**Tuning the formation energy of Ti2CuS4 (spinel) through the share of Ti replaced by Cr**

For Ti2CuS4 (spinel), the formation energy is to be brought to −1.22 eV/atom, within 0.03 eV/atom, by varying the share of Ti replaced by Cr. Calculations with PBEsol in SIESTA supply the values. Calculations are available only at 0, 25, 50, 75 and 100 %.

Run one is made at 50 % and gives −1.08 eV/atom. A second point is needed, as the first is too high and says nothing about the trend. At 100 % the value is −0.79 eV/atom. The last two runs, joined by a straight line, meet the target near 26 %. Of the available settings, 25 % is closest. It gives −1.22 eV/atom. The target was −1.22 eV/atom. This result is within the tolerance, so no further run is needed.